Finding the share of Ga replaced by Al that gives Ga3InAs3N (Pmm2) a set density

At which share of Ga replaced by Al would the density of Ga3InAs3N (Pmm2) come to 4.41 g/cm³, within 0.06 g/cm³? We answered this with PET-OMAD-S runs in UPET. The search was limited to the settings for which runs were possible, namely 0, 16.7, 50, 83.3 and 100 %.

At 0 %, the first result was 5.67 g/cm³. Because the first run, at an extreme setting, already gave a value that was too high, the search could only move in one direction. 50 % came next and gave 5.03 g/cm³. Following a straight line through the previous two runs to about 98 %, we ran at the nearest setting, 100 %, and obtained 4.40 g/cm³. That result lay close enough to the target of 4.41 g/cm³, so no further runs were made.